The search covers 8 crystals that contain selenium, looking for one with a minimum direct gap of 1.84 eV, within 0.05 eV. Each candidate is calculated separately with LDA+SOC in GPAW. All geometries had first been relaxed with r2SCAN+D3(BJ), a different method from the one used here.

We already have the mean atomic mass of each crystal, as listed here.

| candidate | structure | mean atomic mass (u) |
|---|---|---|
| SeO2 | Aea2 | 36.99 |
| Ga2SeS | P6_3mc | 62.62 |
| GaSe | R3m | 74.35 |
| Mo2SeS3 | Pm | 61.18 |
| ZrSe3 | P2_1/m | 82.03 |
| HfPtSe2S2 | Pm | 99.27 |
| GaSe | P6_3/mmc | 74.35 |
| GaInSe2 | P-6m2 | 85.62 |

Among crystals that contain selenium, a higher mean atomic mass has mostly gone with a smaller minimum direct gap in earlier results, and the search uses this to pick candidates. First up is GaInSe2, which gives 0.35 eV. The result is too low. Aiming higher, we pick a candidate with a lower mean atomic mass, namely SeO2 with 36.99 u, and obtain 1.92 eV. That is too high, so the next candidate should have a higher mean atomic mass: Mo2SeS3, at 61.18 u. It gives 1.40 eV. After three runs, the search stops here. The pattern in the data, together with the rule behind the search, places the wanted mean atomic mass somewhere between 36.99 u and 61.18 u. None of the remaining candidates lies in that interval, and the best result so far is 1.92 eV, for SeO2.